### Selection by Young's modulus among crystals of space group Pm-3m

Among 14 crystals of space group Pm-3m, one with a Young's modulus of 302.1 GPa, within 10.0 GPa, is sought. Candidates are calculated one at a time with PET-OMAD-S in UPET 0.3.1.

The mean nearest-neighbour distance of each candidate is known from earlier calculations:

| candidate | mean nearest-neighbour distance (Å) |
|---|---|
| Sn4AsP3 | 2.7819 |
| Cs3KH4 | 3.0639 |
| Sn3PbSe4 | 2.9943 |
| Pb4Te3Se | 3.1854 |
| NbO | 2.0966 |
| Li2AgBi | 2.7971 |
| HfTa3CN3 | 2.2080 |
| Ca3SnS | 2.8398 |
| Ca3SiS | 2.8049 |
| Ca3GeS | 2.8119 |
| Lu4SeS3 | 2.7016 |
| Na8Se3O | 2.6802 |
| Ti3TaC4 | 2.1660 |
| YGa3N4 | 2.2271 |

In earlier results for crystals of space group Pm-3m, the Young's modulus is mostly lower where the mean nearest-neighbour distance is larger. Candidates are chosen accordingly. First candidate: Ca3SnS, giving 69.0 GPa. Since the value is too low, the search moves to a smaller mean nearest-neighbour distance: YGa3N4 (2.2271 Å), giving 296.4 GPa. With the result inside the tolerance of the target, this crystal is the one sought. The search took two runs.